## Screening crystals of space group R-3m that contain fluorine for a given maximum zone-centre phonon frequency without LO shift

This section looks for a maximum zone-centre phonon frequency without LO shift of 299.50 cm⁻¹, within 6.00 cm⁻¹, among 8 crystals of space group R-3m that contain fluorine. We compute the maximum zone-centre phonon frequency without LO shift of each candidate separately, with PBEsol in GPAW 26.7.0. Earlier calculations give the mean nearest-neighbour distance of each candidate. The table lists these values.

| candidate | mean nearest-neighbour distance (Å) |
|---|---|
| RbBiF4 | 2.3930 |
| SrPbF4 | 2.5054 |
| CsBiF4 | 2.4195 |
| BaCdF4 | 2.3815 |
| BaSrF4 | 2.5284 |
| KIF2 | 2.2228 |
| NaIF2 | 2.1162 |
| RbNaF2 | 2.4980 |

The choice follows a trend seen in earlier results for crystals of space group R-3m that contain fluorine. Those with a larger mean nearest-neighbour distance mostly have a lower maximum zone-centre phonon frequency without LO shift. The search begins with KIF2, which gives a maximum zone-centre phonon frequency without LO shift of 452.71 cm⁻¹. This is too high. So a crystal with a larger mean nearest-neighbour distance is next: SrPbF4, with a mean nearest-neighbour distance of 2.5054 Å. It gives 302.17 cm⁻¹. This is the crystal that was looked for. The search took two runs.